**Searching crystals that contain tantalum for a target density of states near the Fermi level**

Which of 11 crystals that contain tantalum has a density of states near the Fermi level of 0.40 states/eV per atom, within 0.03 states/eV per atom? The density of states near the Fermi level is calculated with PBEsol in GPAW 26.7.0, one candidate at a time.

Each candidate's volume per atom, taken from earlier calculations, is listed below.

| candidate | volume per atom (Å³) |
|---|---|
| TaNb4Ru5 (P2/m) | 15.5 |
| Ta2VRu2N5 (P-6m2) | 10.0 |
| TaReMoP3 (Amm2) | 14.5 |
| TiTa (R-3m) | 17.5 |
| TaO2 (rutile) | 11.7 |
| Ta3Sn (P6_3/mmc) | 18.4 |
| TaVTe2 (R-3m) | 19.2 |
| TaPd3 (I4/mmm) | 15.0 |
| TaCu (WC type) | 15.0 |
| TaNbGa6 (C2/m) | 15.5 |
| TaW (R-3m) | 17.1 |

For crystals that contain tantalum, earlier results link a larger volume per atom mostly to a higher density of states near the Fermi level. The next candidate is picked accordingly. First: TaCu, giving 0.63 states/eV per atom. Too high, hence TaReMoP3, with volume per atom 14.5 Å³, which is smaller. It gives 0.42 states/eV per atom. This matches 0.40 states/eV per atom within the tolerance, so this crystal is the one looked for.